We want to find the biaxial strain in the (001) plane at which the density of Zr2HfTiO8 (I-42m) comes to 6.60 g/cm³, to within 0.01 g/cm³, using PBEsol+U calculations in SIESTA. Only the settings 0, +0.75, +1.5 and +2.25 % are available for runs.

The search begins at 0 %, with a result of 6.81 g/cm³. Our current value was too high. Physics helps here: stretching a crystal usually lowers its density. That fixes the side of the next setting, +1.5 %, and the run there gave 6.66 g/cm³. The last two runs define a straight line that crosses the target at about +2.10 %. At +2.25 %, the closest setting we can use, the result is 6.59 g/cm³. This lies close enough to the target value of 6.60 g/cm³, so no further runs are needed.